Choice of strain along [100] under uniaxial stress for a target mean nearest-neighbour distance of Ti3TaSi4 (Pmmm)

Runs with LDA in VASP 6.6.1 determine at which strain along [100] under uniaxial stress the mean nearest-neighbour distance of Ti3TaSi4 (Pmmm) comes to 2.5641 Å, within 0.0008 Å. Calculations are available only at -1.6, -0.8, 0, +0.8 and +1.6 %.

We start at 0 % and obtain 2.5713 Å. As the value is too high and stretching a crystal usually moves its atoms apart, the next run uses −1.6 %. The result is 2.5637 Å. The result meets the target of 2.5641 Å within tolerance, so the search stops here, after two runs.